The task is to find, among 13 crystals that contain iodine, a crystal whose band gap is 0.27 eV to within 0.05 eV. Each candidate is calculated in turn with revPBE, using GPAW. All calculations start from structures that were relaxed with PBE in a previous step. We can use the mean atomic mass, which is already known for all candidates, and which the table below lists.

\begin{tabular}{lrr}
\hline
candidate & structure & mean atomic mass (u) \\
\hline
Cd4P6ICl & C2 & 66.5 \\
K2SnI6 & P4/mnc & 106.5 \\
InTlGeI3Cl3 & R3m & 97.7 \\
RbNiI3 & P6\_3/mmc & 105.0 \\
In2GeI3Cl3 & R3m & 87.7 \\
Cs2SnI4Br2 & I4/mmm & 116.9 \\
Cs2SnPbI6 & P4/mmm & 135.3 \\
Cs2AlCuI6 & P4/mmm & 111.8 \\
Cs2NaPb3I9 & P-3m1 & 136.8 \\
Cs2LiPb3I9 & P-3m1 & 135.8 \\
Cs2RbPb3I9 & P-3m1 & 141.0 \\
Cs2TlPb3I9 & P-3m1 & 148.9 \\
Tl2GeI3Cl3 & R3m & 107.6 \\
\hline
\end{tabular}

Among crystals that contain iodine, earlier results show that the band gap is mostly larger when the mean atomic mass is higher, which gives us a sensible order in which to test the candidates. The calculation for Cs2SnI4Br2, our first candidate, yields 0.50 eV. Since we are above the target, the next candidate should have a lower mean atomic mass. We choose Tl2GeI3Cl3, whose mean atomic mass is 107.6 u, and get 0.27 eV. This matches the target of 0.27 eV, so the search stops after two runs.